We look for a transverse speed of sound of 1.20 km/s, within 0.10 km/s, among 11 crystals of two elements. The transverse speed of sound is calculated with PET-OMAD-S in UPET, one candidate at a time.

The mean atomic mass is already known for every candidate. Here it is:

```
candidate           mean atomic mass (u)
V3Ir (Pm-3n)                          86
Ag4Au (R-3m)                         126
BaPd5 (P6/mmm)                       112
NaPb3 (Cu3Au type)                   161
HgS (wurtzite)                       116
SrSi (Cmcm)                           58
Cu2O (Pn-3m)                          48
NiP2 (Pa-3)                           40
CaBr2 (Pnnm)                          67
SnO2 (I4_1/amd)                       50
Ge2B13 (R-3m)                         19
```

Earlier results give us a rule of thumb for crystals of two elements. When the mean atomic mass is higher, the transverse speed of sound is mostly lower. This guides which candidate we try.

We start with HgS. The result is 1.32 km/s. This is too high, so we go to a crystal with a higher mean atomic mass. That is Ag4Au, with 126 u. Its result is 1.77 km/s. Ag4Au moved us away from the target. The mean atomic mass alone does not decide the result. The search continues. We are above the target. So we look for a higher mean atomic mass. NaPb3, at 161 u, gives 1.20 km/s. That is close enough to 1.20 km/s. This crystal is the one we wanted.